This search goes through 9 crystals that contain aluminium, one at a time, until one shows a mean nearest-neighbour distance of 1.95 Å within 0.02 Å. Method: PBE in the unnamed code.

For guidance, the known mean atomic mass of all candidates:

\begin{tabular}{lrr}
\hline
candidate & structure & mean atomic mass (u) \\
\hline
Al2Sb6PN7 & Cm & 57.1 \\
Al2GaInP4 & P-4m2 & 45.3 \\
AlGa3In4O12 & R3 & 44.4 \\
AlIn3As2P2 & R3m & 72.9 \\
Al2In4SbAs3P2 & P1 & 76.8 \\
La2Y2Al2O9 & P3m1 & 43.6 \\
LuScAlBiO6 & R3 & 55.2 \\
LaTiAl2O6 & R32 & 33.7 \\
LuAlO3 & R3c & 50.0 \\
\hline
\end{tabular}

Guide for the choice: in earlier results for crystals that contain aluminium, mean atomic mass and mean nearest-neighbour distance mostly rise together, a higher mean atomic mass with a larger mean nearest-neighbour distance. La2Y2Al2O9 is calculated first and gives 2.15 Å. Since the value is too high, LaTiAl2O6 is tried next for its lower mean atomic mass of 33.7 u. It gives 1.97 Å. Found after two runs: this crystal is within the tolerance of the target value.